# Change in volume per atom of point defects in crystals that contain selenium: search for a target value

To identify a crystal with a change in volume per atom of 0.4 % (tolerance 0.1 %) among 8 point defects in crystals that contain selenium, candidates were calculated sequentially with PBE+D3(BJ) in VASP. Values of distance to the site's neighbours for each candidate, from earlier calculations, are listed below.

| candidate | crystal structure | defect | mean distance to neighbours (Å) |
|---|---|---|---|
| W4Se5S3 | P3m1 | 20% Cl | 2.588 |
| TaMoSe2S2 | P-6m2 | Cl-doped, −3% biaxial strain in the (0001) plane, cell of 24 atoms | 2.482 |
| TiSeS | P3m1 | 8.33% Sb | 2.850 |
| ZrSnSe3S | Cm | Hf-doped, cell of 36 atoms | 2.630 |
| ZrSe2 | CdI2 type | P-doped, cell of 27 atoms | 2.545 |
| WMoSe4 | P-6m2 | Nb-doped, −1.2% biaxial strain in the (0001) plane, cell of 24 atoms | 2.551 |
| TaSe2 | CdI2 type | In-doped, −3% biaxial strain in the (0001) plane, cell of 27 atoms | 2.651 |
| TaSnSe2S2 | P3m1 | 12.5% Cl | 2.724 |

In earlier results for point defects in crystals that contain selenium, distance to the site's neighbours and change in volume per atom mostly increase together. Candidates are chosen accordingly.

The first candidate is Nb-doped WMoSe4. Its change in volume per atom comes out as -0.4 %. Too low. Moving to a larger distance to the site's neighbours, the next run is In-doped TaSe2 (distance to the site's neighbours 2.651 Å), with a result of 0.4 %. The crystal therefore matches the target, and no further candidates are needed.